## Locating a wanted volume per atom among crystals of three elements

This section searches 13 crystals of three elements for one whose volume per atom is 23.1 Å³, within 0.6 Å³. Each candidate is calculated in turn with MACE-MPA-0 in MACE.

The candidates are listed below together with their known mean atomic masses.

| candidate | structure | mean atomic mass (u) |
|---|---|---|
| SiGeSn2 | P-4m2 | 84.5 |
| Cu3BiS4 | I-42m | 66.0 |
| Sr4As2O | I4/mmm | 73.8 |
| Zn4SeS3 | Cm | 54.6 |
| TiVSi4 | F222 | 35.2 |
| ZrTiC2 | R-3m | 40.8 |
| VMoAs2 | P-6m2 | 74.2 |
| Na5InSe4 | P2_1/m | 54.6 |
| Al2TeO6 | P4_2/mnm | 30.8 |
| In8AuPd | C222 | 122.2 |
| RbNaO | P4/nmm | 41.5 |
| Mg3Zn2S5 | C2/m | 36.4 |
| Ga3As2N | Imm2 | 62.2 |

Among crystals of three elements, a higher mean atomic mass has mostly gone with a larger volume per atom in earlier results, and the search uses this as a guide.

1. The first result is that of Al2TeO6: 9.9 Å³.
2. With the value too low, a candidate with a higher mean atomic mass follows. SiGeSn2, whose mean atomic mass is 84.5 u, gives 27.8 Å³.
3. A straight line through the last two results puts the target at a mean atomic mass of about 70.4 u. Of the candidates left, Sr4As2O comes nearest (73.8 u), and it gives 27.9 Å³.
4. For Sr4As2O, the value moved away from the target. The mean atomic mass is evidently not the only factor, and the search continues. With the value too high, a candidate with a lower mean atomic mass follows. Na5InSe4, whose mean atomic mass is 54.6 u, gives 27.1 Å³.
5. This is too high, so a crystal with a lower mean atomic mass is next: Mg3Zn2S5, whose mean atomic mass is 36.4 u. It gives 17.2 Å³.
6. According to a straight line through the last two results, a mean atomic mass of about 47.2 u should meet the target. The closest of the remaining crystals is RbNaO, with 41.5 u, which gives 23.0 Å³.

This is the crystal sought, since its result meets the target of 23.1 Å³.